Calculations with MACE-MPA-0 in MACE seek the biaxial strain in the (010) plane at which the mean nearest-neighbour distance of Mg2TiO4 (Imma) equals 1.989 Å, within 0.002 Å. The possible settings are -3, -1.5, 0, +1.5 and +3 %. Values between them were not calculated.

A first calculation at -1.5 % yields 1.974 Å. The result so far was too low. Since stretching a crystal usually moves its atoms apart, the next run used 0 %. It gave 1.989 Å. This is within the tolerance, and the search ended.